## Worked solution: a target longitudinal speed of sound among crystals of two elements

I want to find, among 11 crystals of two elements, one with a longitudinal speed of sound of 3.2 km/s within 0.2 km/s. Each candidate is calculated separately with MACE-MPA-0 in MACE 0.3.16.

Here is the volume per atom of each candidate as known from earlier calculations.

```
candidate           volume per atom (Å³)
CoCu3 (Imm2)                      11.707
La7Co3 (P6_3mc)                   27.835
Pd3Se2 (R32)                      19.442
HfIr3 (Cu3Au type)                15.671
CoCu5 (P2/m)                      11.831
NbC (rock salt)                   11.408
Ti2Zn (P6_3/mmc)                  16.185
Co7Cu (C2/m)                      11.047
FeRu7 (Fm-3m)                     13.744
Zr6C5 (C2/m)                      14.374
WAs2 (P6_3/mmc)                   18.884
```

Among crystals of two elements, a larger volume per atom has mostly gone with a lower longitudinal speed of sound in earlier results, and this guides my choice. I begin with HfIr3 and get a longitudinal speed of sound of 4.9 km/s. The value is too high, so the next candidate is Pd3Se2, with a larger volume per atom of 19.442 Å³. It yields 3.3 km/s. This is the crystal I was looking for, found after two runs.